The question is at which strain along [11-20] under uniaxial stress the volume per atom of Zn2CdSe3 (P3m1) reaches 25.60 Å³. A tolerance of 0.01 Å³ is allowed. Calculations with PBE in the unnamed plane-wave code answer it. The search is limited to the settings 0, +0.5, +1 and +1.5 %.

A run at 0 % comes first. It returns 25.55 Å³. The value so far is too low. We know that stretching a crystal usually gives it more volume. The next setting is therefore +1 %. It gives 25.65 Å³. A linear estimate puts the target at about +0.50 %. The closest setting we can use is +0.5 %. This yields 25.60 Å³. The target of 25.60 Å³ is met within the tolerance. The search stops here.